### A search among crystals of space group Imm2 for a given density

The task is to find, among 15 crystals of space group Imm2, a crystal with a density of 4.85 g/cm³, within 0.40 g/cm³. Candidates are calculated one at a time with PBEsol in GPAW 26.7.0.

Each candidate is listed below with its mean atomic mass, which is already known.

```
candidate   mean atomic mass (u)
Hf3TaWC5                    96.0
Nb2P2SeS                    59.8
Al2GaBi3                   125.1
Al2MoB2                     34.3
Al3GaSbAs3                  62.1
ZnCd2SeS2                   72.2
SrCaCdPt2                  126.1
AlCo2Cu2                    54.4
GeSnC                       67.8
SiGeSn2O8                   38.8
Zn2HgSeS2                   79.1
ZrHfSi2SeS                  72.8
Si7C3                       23.3
Ta2AsP                     116.9
Na3LiZn2S4                  33.5
```

The choice of candidates follows a trend seen in earlier results for crystals of space group Imm2, where a higher mean atomic mass mostly goes with a higher density.

1. For Zn2HgSeS2, the first candidate, the density comes out as 5.96 g/cm³.
2. This is above the target, so the next candidate has a lower mean atomic mass: GeSnC, with a mean atomic mass of 67.8 u. It gives 6.54 g/cm³.
3. The result of GeSnC did not follow the working rule and moved away from the target. Other factors besides the mean atomic mass are involved, and further candidates are calculated. With the result too high, the search turns to a lower mean atomic mass. AlCo2Cu2, with 54.4 u, gives 7.90 g/cm³.
4. For AlCo2Cu2, the result departed from the target, in contrast to the expected trend. This shows that the mean atomic mass alone does not decide the result. The search continues. With the result too high, the search turns to a lower mean atomic mass. Si7C3, with 23.3 u, gives 2.87 g/cm³.
5. A straight line through the last two results puts the target at a mean atomic mass of about 35.5 u. Of the remaining candidates, Al2MoB2 comes nearest (34.3 u) and gives 4.60 g/cm³.

This lies inside the tolerance, which identifies this crystal as the one sought.